## Searching among crystals that contain ruthenium for a crystal with a chosen volume per atom

Which of 11 crystals that contain ruthenium reaches a volume per atom of 13.224 Å³, within 0.100 Å³? To answer this, the volume per atom is computed with r2SCAN in GPAW for one candidate at a time.

The table below gives the mean atomic mass of each candidate, which is available before the search begins.

```
candidate	structure	mean atomic mass (u)
HfInIrRu	F-43m	146.65
PtRu3	Imm2	124.57
Co3RuSi8	Cmmm	41.88
RhRu	R-3m	101.99
Ru4Si3Sn	R3	75.91
AgPtRu2	P3m1	126.27
TiTaCo3Ru3	P4mm	88.60
RuPbAsP	P3m1	103.54
TiAlIrRu	P4mm	92.03
TaAlRhRu	P4mm	102.98
Ru2SiGe	P2_1	75.71
```

In earlier results for crystals that contain ruthenium, crystals whose mean atomic mass is higher mostly have a volume per atom that is larger, which serves as a guide for the selection.

For AgPtRu2, the first crystal calculated, the volume per atom is 14.885 Å³. With the last result too high, RuPbAsP is chosen next for its lower mean atomic mass of 103.54 u. Its calculation gives 24.232 Å³. For RuPbAsP the value moved away from the target, which the rule of thumb did not predict. The mean atomic mass therefore does not decide the outcome alone, and the search continues. Since the result lies above the target, a crystal with a lower mean atomic mass is taken next: Co3RuSi8, at 41.88 u, which gives 13.203 Å³. Since the result lies within the tolerance around the target of 13.224 Å³, this crystal is the one sought, and the search is complete.